## Tuning the volume per atom of NbWMo2S8 (Pmm2) by strain along [010] under uniaxial stress

The question is at which strain along [010] under uniaxial stress the volume per atom of NbWMo2S8 (Pmm2) reaches 16.70 Å³, within 0.02 Å³. We answer it with GFN1-xTB calculations in tblite. Keep in mind that calculations are possible at -3, -2, -1 and 0 % and at no other settings.

We start at 0 % and obtain 17.12 Å³. Known from physics: stretching a crystal usually gives it more volume. With the current value too high, the search moves to -1 % and obtains 16.97 Å³. From a linear estimate through the two most recent runs, the target should lie at about -2.8 %. The next run is at -3 %, the nearest available setting, and gives 16.69 Å³. This lies within the tolerance around the target of 16.70 Å³, so the search ends after three runs.

The following table summarises the runs in the sequence in which they were performed.

| strain (%) | volume per atom (Å³) |
|---|---|
| 0 | 17.12 |
| -1 | 16.97 |
| -3 | 16.69 |